Which of 12 crystals of two elements has a maximum zone-centre phonon frequency without LO shift of 235.5 cm⁻¹, within 10.0 cm⁻¹? Candidates were calculated one at a time using PBE+rVV10L in VASP.

Previously calculated mean nearest-neighbour distances of the candidates are listed below.

| candidate | structure | mean nearest-neighbour distance (Å) |
|---|---|---|
| NbN | rock salt | 2.205 |
| AuPd3 | Cu3Au type | 2.809 |
| TiAl | P4/mmm | 2.818 |
| LaHg | CsCl type | 3.366 |
| AlCu | P4/mmm | 2.618 |
| MgO | rock salt | 2.117 |
| LiRh | WC type | 2.653 |
| SnO | P4/nmm | 2.248 |
| TiSi | Cmmm | 2.630 |
| NiGe | CsCl type | 2.566 |
| TiN | rock salt | 2.120 |
| WO3 | ReO3 type | 1.914 |

Previous results for crystals of two elements had shown that a larger mean nearest-neighbour distance was mostly accompanied by a lower maximum zone-centre phonon frequency without LO shift, and the next pick was based on this. A first calculation for LiRh returned 431.7 cm⁻¹. Since the value exceeded the target, LaHg was chosen for its larger mean nearest-neighbour distance of 3.366 Å. The result was 76.4 cm⁻¹. Since the value fell short of the target, TiAl was chosen for its smaller mean nearest-neighbour distance of 2.818 Å. The result was 307.0 cm⁻¹. The search ended without a match. Based on the results so far and the rule that guided the search, the wanted crystal was expected to have a mean nearest-neighbour distance between 2.818 Å and 3.366 Å, but none of the untried candidates fell in that range. The closest result was that of TiAl, at 307.0 cm⁻¹.